Sought: a crystal among 14 crystals that contain selenium with a minimum direct gap of 1.732 eV, to within 0.050 eV. Calculations use r2SCAN+rVV10 in VASP 6.6.1, one candidate after another. The crystal structures were relaxed beforehand with r2SCAN+D3(BJ).

The mean atomic mass of each candidate is already known:

| candidate | mean atomic mass (u) |
|---|---|
| InSe (R3m) | 96.90 |
| W4SeS7 (Cm) | 86.56 |
| W2SeS3 (Pm) | 90.47 |
| CuSbP2Se6 (C2) | 72.11 |
| Bi2Se3 (R-3m) | 130.97 |
| Zn2SiGeSe6 (R3) | 70.53 |
| Sn3Se5S (P31m) | 87.01 |
| Pt3SnSe8 (C2/m) | 111.31 |
| Al4Se3S (Cm) | 47.11 |
| W3MoSeS7 (Pm) | 79.24 |
| ZrSnSeS3 (P3m1) | 64.18 |
| BiSbTeSe2 (R3m) | 123.26 |
| SiSe2 (Ibam) | 62.01 |
| ScSbTe2Se (R3m) | 100.18 |

Among crystals that contain selenium, a higher mean atomic mass mostly goes with a smaller minimum direct gap, according to earlier results. The choice of candidate follows this.

1. The first candidate is BiSbTeSe2, and its minimum direct gap comes out as 0.771 eV.
2. The value falls short, so the next candidate has a lower mean atomic mass: W3MoSeS7 (79.24 u), giving 1.694 eV.

Its result matches the target of 1.732 eV within the tolerance, and the search stops after two runs.